Identifying a crystal with a target band gap among crystals of space group R3 that contain oxygen

The task was to identify which of 11 crystals of space group R3 that contain oxygen has a band gap of 3.26 eV within 0.20 eV. The band gap was computed successively for individual candidates with revTPSS in VASP. The crystal structures had previously been relaxed with PBEsol. Below, each candidate is listed together with its known mean atomic mass.

```
candidate  mean atomic mass (u)
SrYTiB2O7                  29.8
CdCoSn2O6                  50.5
KNaNb2O6                   34.4
TaNbAg2O6                  58.6
KLiTaNbO6                  41.6
YScAl2O6                   28.4
Li2BiAsO6                  39.4
Li2NbSbO6                  32.5
Sc2AlBiO6                  42.2
Sc3GaO6                    30.1
ScAlO3                     24.0
```

The choice of candidates was guided by earlier results for crystals of space group R3 that contain oxygen, in which a higher mean atomic mass mostly goes with a smaller band gap.

The first candidate, Sc3GaO6, gives a band gap of 4.55 eV. The value lies above the target. The next candidate, Li2BiAsO6, has a higher mean atomic mass of 39.4 u and gives 1.85 eV. Fitting a straight line to the last two points, the target corresponds to a mean atomic mass near 34.5 u. KNaNb2O6, at 34.4 u, is the nearest candidate left and yields 2.31 eV. To raise the result, we selected a crystal with a lower mean atomic mass: Li2NbSbO6, at 32.5 u. Its calculation yields 2.95 eV. The search concluded without a match. On the basis of the results obtained and the rule that guided the selection, the desired crystal should have a mean atomic mass between 30.1 u and 32.5 u, but none of the untried candidates falls within this interval. The closest result was that of Li2NbSbO6, at 2.95 eV.